Calculations with PET-OMat-S, performed in UPET 0.3.1, are used to find the share of In replaced by Al at which GaInN2 (R-3m) has a lattice parameter b of 2.956 Å, allowing a deviation of 0.010 Å. Calculations are available only at the settings 0, 33.3, 66.7 and 100 %.

The initial run is made at 0 % and gives 3.184 Å. First run: extreme setting, value too high. Only the settings on one side remain, so 33.3 % comes next. Result: 3.138 Å. The value moved toward the target without reaching it. Continuing in the same direction, a run at 100 % gives 2.950 Å. The result falls within the tolerance, which ends the search after three runs. An interpolation between the calculated points places the exact value of 2.956 Å at roughly 97.9 %.